Candidate search by maximum zone-centre phonon frequency without LO shift across crystals of space group R3m

Target: a maximum zone-centre phonon frequency without LO shift of 174.7 cm⁻¹, within 20.0 cm⁻¹, among 12 crystals of space group R3m. Each candidate is calculated in turn with PBEsol in VASP.

Below are the candidates with their bulk modulus, obtained in earlier calculations.

| candidate | bulk modulus (GPa) |
|---|---|
| WSiC2 | 233 |
| AlB4As4N | 144 |
| TiWN | 273 |
| Ga2In3Sb2As3 | 53 |
| Al2GaInSb4 | 50 |
| B2SbAs | 119 |
| ZrNbC | 171 |
| HgZnTe2 | 45 |
| VWN | 316 |
| Ga4In3As7 | 61 |
| MgSe | 48 |
| Zn2AsI | 30 |

Among crystals of space group R3m, a higher bulk modulus has mostly gone with a higher maximum zone-centre phonon frequency without LO shift in earlier results, and the search uses this as a guide.

1. Starting with AlB4As4N gives a maximum zone-centre phonon frequency without LO shift of 888.6 cm⁻¹.
2. Too high. Moving to a lower bulk modulus, the next candidate is HgZnTe2 (45 GPa), which gives 173.5 cm⁻¹.

Target of 174.7 cm⁻¹ met. This crystal is the one the search was after.